A prescribed volume per atom for LuYF6 (Fm-3m) and the share of F replaced by Cl required to reach it

It is asked at which share of F replaced by Cl the volume per atom of LuYF6 (Fm-3m) reaches 26.83 Å³, within 0.80 Å³. The question is answered by calculations with PET-MAD-S 1.6 in UPET 0.3.1. The settings open to calculation are restricted to 0, 33.3, 50, 83.3 and 100 %.

The search is begun at 0 %, where 19.85 Å³ is obtained. A value that is too low was obtained in the first run, which used the end point of the range of settings. The remaining settings all lie on one side of it, and 50 % is taken next. It gives 26.53 Å³. The tolerance is thereby met, and no further runs are needed.